Dependence of the minimum direct gap of HfSnSe2S2 (P3m1) on biaxial strain in the (0001) plane

For HfSnSe2S2 (P3m1), the biaxial strain in the (0001) plane was sought at which the minimum direct gap equalled 1.328 eV to within 0.004 eV. The minimum direct gap was calculated with r2SCAN+rVV10 using VASP. The atomic positions and cell shapes were taken from an earlier relaxation with rev-vdW-DF2. No settings other than -1, 0, +1 and +2 % could be used for the runs.

Starting at 0 %, the calculation gave a value of 1.355 eV. Being too high, the result called for a second run, since one run alone did not indicate the direction. At +2 %, the value was 1.283 eV. A linear estimate put the target at approximately +0.7 %. The closest setting that could be used was +1 %, where the result was 1.325 eV. As this was within the tolerance, the search stopped at that point.